For Ru (diamond), the volume per atom should come to 19.68 Å³, within 0.04 Å³, and the task is to find the pressure that does this. Calculations are made with PBEsol in the unnamed plane-wave code. For reference, the settings that can be run are -2, -1, 0, 0.3, 0.7, 1.5, 3, 5, 7.5 and 10 GPa. Values in between cannot be computed directly.

First run: at 0 GPa, the value is 19.58 Å³. The value so far is too low. Since pressure lowers the volume per atom, the next run moves to −2 GPa, which gives 19.80 Å³. A linear estimate from the last two points puts the target near −0.91 GPa. I run at −1 GPa, the closest setting, and get 19.69 Å³. This lies within the tolerance of the target, so the search ends here.

The runs described so far are listed below in the order in which they were done.

<table>
<tr><th>pressure (GPa)</th><th>volume per atom (Å³)</th></tr>
<tr><td>0</td><td>19.58</td></tr>
<tr><td>−2</td><td>19.80</td></tr>
<tr><td>−1</td><td>19.69</td></tr>
</table>